# Finding the biaxial strain in the (11-20) plane at which CdZnS2 (P3m1) reaches the wanted volume per atom

Using MACE-MPA-0+D3(BJ) in MACE 0.3.16, I looked for the biaxial strain in the (11-20) plane that brings the volume per atom of CdZnS2 (P3m1) to 22.6 Å³, to within 0.1 Å³. I should say that runs are possible at 0, +1.5, +3 and +4.5 % and at nothing in between.

Starting at 0 %, the result was 22.3 Å³. The value so far is too low. Since stretching a crystal usually gives it more volume, the next setting belongs on the side that corrects this, so I tried +3 %, which gives 23.0 Å³. A linear estimate from the last two runs gives about +1.3 %. The next run was therefore at +1.5 %, the nearest available setting, with a result of 22.6 Å³. With 22.6 Å³ at +1.5 %, the target is met. In all, this took three runs.